We want to find, among 8 crystals of space group R3m, one with a bulk modulus of 53.5 GPa (within 7.0 GPa). Each candidate is calculated in turn using SevenNet-0 in SevenNet 0.13.0. Earlier calculations give the mean nearest-neighbour distance for every candidate, listed below.

```
candidate,mean nearest-neighbour distance (Å)
LiScTe2,2.7463
ZnBe2Cd2Te5,2.5757
Mg2SeS,2.5042
Hf2Ti2VN5,2.1631
Ga6BiPO14,1.8260
Ti4CrFe2Co,2.5406
YAgSeO,2.4972
HgPbTeSe,2.8509
```

Among crystals of space group R3m, the earlier results show a trend: a larger mean nearest-neighbour distance mostly comes with a lower bulk modulus. This tells us where to look.

The first candidate, Hf2Ti2VN5, gives 256.6 GPa. Since the result is too high, I moved to a crystal with a larger mean nearest-neighbour distance, namely LiScTe2 (2.7463 Å), which gives 19.9 GPa. Fitting a straight line to the last two results suggests a mean nearest-neighbour distance of about 2.6635 Å. Among the remaining candidates, ZnBe2Cd2Te5 (2.5757 Å) is nearest, and it gives 43.8 GPa. A straight line through the last two results puts the target at a mean nearest-neighbour distance of about 2.5065 Å. Of the remaining candidates, Mg2SeS is closest, at 2.5042 Å, and it gives 49.4 GPa. With this result the crystal counts as a match for 53.5 GPa, and no further candidates need to be checked.